The question here is at which biaxial strain in the (001) plane the in-plane stress of CoNi2IrSi4 (Pm) reaches -8.0 GPa, within 0.7 GPa. We'll answer it with PET-MAD-S 1.6 calculations in UPET. The runs are limited to -2.4, -1.2, +1.2 and +2.4 %, with nothing in between.

First try: +1.2 %, which gives 3.5 GPa.

The value so far is too high, and we know that more stretching needs more tensile stress. That points us to -1.2 %, which gives -3.9 GPa.

A straight line through the last two runs hits the target at about -2.5 %. The nearest setting we can use is -2.4 %, which gives -8.1 GPa.

This is close enough to -8.0 GPa, within the tolerance, so the search is done after three runs.